### Which biaxial strain in the (0001) plane gives Al5GaN6 (P31m) the wanted density

Using VASP 6.6.1 with PBEsol, we vary the biaxial strain in the (0001) plane for Al5GaN6 (P31m) until its density comes to 3.720 g/cm³, within 0.006 g/cm³. Calculations can be done at -0.8, 0, +0.8 and +1.6 % only, which sets the resolution of the answer.

A first run at 0 % yields 3.764 g/cm³. Setting +0.8 % is tried next and gives 3.722 g/cm³. The choice follows from the last result being too high, since stretching a crystal usually lowers its density. The result is close enough to 3.720 g/cm³, and no further runs are needed.